Search among crystals of three elements for a wanted band gap

Calculations with G0W0@PBE (VASP 6.6.1) were run on one candidate after the other to find which of 13 crystals of three elements has a band gap of 7.85 eV, with a tolerance of 0.30 eV. Prior to computing the properties, each structure was relaxed with r2SCAN. For each candidate, the known mean atomic mass is given in the following table.

| candidate | structure | mean atomic mass (u) |
|---|---|---|
| Li2CuSb | F-43m | 49.80 |
| LiInTe2 | I-42d | 94.24 |
| RbClO3 | R3m | 33.78 |
| Si3GeO8 | C2 | 23.74 |
| HfGeO4 | P-4m2 | 52.52 |
| AlIn2As3 | Imm2 | 80.23 |
| AlGa3O6 | R3 | 33.21 |
| LaScO3 | P3m1 | 46.37 |
| Cd2SeS | P-4m2 | 83.96 |
| HfSiO4 | P-6m2 | 45.10 |
| BAsO4 | I-4 | 24.95 |
| SrCu2S2 | I4/mmm | 55.77 |
| BeHgS2 | R3m | 68.43 |

Earlier results for crystals of three elements show that those with a higher mean atomic mass mostly have a smaller band gap. This trend guided the choice of candidates. To begin, Si3GeO8 is taken, giving a band gap of 8.17 eV. As the value is above the target, BAsO4 is chosen next for its higher mean atomic mass of 24.95 u, and it gives 7.68 eV. This matches 7.85 eV within the tolerance, and the search ends with this crystal.